Finding which of the 13 films with (10-10) faces has a surface energy of 1.5 J/m², within 0.1 J/m², meant calculating the candidates one after the other, which I did with PET-MAD-S 1.6 in UPET.

For each candidate, the mean nearest-neighbour distance is known from earlier calculations. Here they are:

```
candidate,crystal structure,film,mean nearest-neighbour distance (Å)
ZnO(10-10),wurtzite,5.7 Å,1.8709
HfTiN2(10-10),P-3m1,8.9 Å,2.0659
Pt(10-10),hcp,4.8 Å,2.7446
GaCuO2(10-10),P6_3/mmc,5.1 Å,1.8623
AlCd(10-10),R-3m,5.1 Å,2.7395
BP(10-10),wurtzite,8.3 Å,1.9023
AuPt(10-10),R-3m,6.5 Å,2.7339
InSb(10-10),wurtzite,12.1 Å,2.8020
Al5InN6(10-10),P31m,9.6 Å,1.8587
MoGe(10-10),P6/mmm,6.2 Å,2.5777
CaLi2(10-10),P6_3/mmc,5.3 Å,3.1690
ZrTi2N3(10-10),P-3m1,8.0 Å,2.0325
Mg2Pb(10-10),CdI2 type,14.7 Å,3.0671
```

In earlier results for films with (10-10) faces, the ones with a larger mean nearest-neighbour distance mostly have a lower surface energy, so I picked candidates with that in mind. To begin with I took ZrTi2N3(10-10), which gave 2.8 J/m². Being too high, the result pointed to a crystal with a larger mean nearest-neighbour distance. That was Pt(10-10), at 2.7446 Å, with a result of 1.5 J/m². That makes this crystal the one being looked for, and the search stops here.